This search identifies, among 12 crystals that contain aluminium, a crystal whose effective hole mass equals 1.11 mₑ within 0.04 mₑ, calculating one candidate at a time (LAK, VASP). The underlying crystal structures were obtained by relaxation with r2SCAN. From earlier calculations, the candidates have the following minimum direct gaps:

| candidate | structure | minimum direct gap (eV) |
|---|---|---|
| Al5GaN6 | Amm2 | 3.89 |
| AlIn5As6 | Cm | 0.87 |
| Al5SbAs3P | Cm | 1.71 |
| ZrAl2O5 | Cmcm | 5.55 |
| ZrAl2PbO6 | I-42m | 3.19 |
| AlInSbP | P3m1 | 0.77 |
| YScAl2O6 | P2_1/c | 4.05 |
| HfTiAl4O10 | Amm2 | 3.89 |
| Al3In2As3P2 | R3m | 1.89 |
| Al3In2B3N8 | Pm | 2.69 |
| SrTiAl2O6 | I-42m | 2.04 |
| AlGa3TlP5 | R3m | 1.40 |

Among crystals that contain aluminium, a larger minimum direct gap has mostly gone with a larger effective hole mass in earlier results, and this guides the search.

The calculation begins with AlInSbP and yields 0.25 mₑ.

Since the value lies below the target, we turn to HfTiAl4O10, whose minimum direct gap is larger at 3.89 eV. It gives 1.08 mₑ.

This is the crystal sought, found after two runs.